The goal here is to find the strain along [11-20] under uniaxial stress at which WSeS (P-3m1) has a volume per atom of 18.08 Å³, within 0.02 Å³. We answer this with GFN1-xTB, using tblite. The set of allowed settings is limited to -1, 0, +1 and +2 %.

We start at −1 %. This gives 17.81 Å³. To correct a value that is too low, we use the fact that stretching a crystal usually gives it more volume. This leads to +1 %, and the run gives 18.07 Å³. This is within the tolerance, so the search ends after two runs.